Find the biaxial strain in the (0001) plane for which the mean nearest-neighbour distance of Mg2Zn2Se3S (P3m1) is 2.4344 Å, to within 0.0007 Å. The mean nearest-neighbour distance comes from PBEsol calculations in VASP. The available settings are -1, -0.5, 0, +0.5 and +1 %. There are no runs at any other setting.

At 0 %, the result is 2.4378 Å. We know that stretching a crystal usually moves its atoms apart. With the current value too high, that points to -1 %, and the run there gives 2.4303 Å. On a straight line through the last two results, the target sits at about -0.45 %. At -0.5 %, the nearest setting, we get 2.4341 Å. That is within the tolerance, so the search stops here.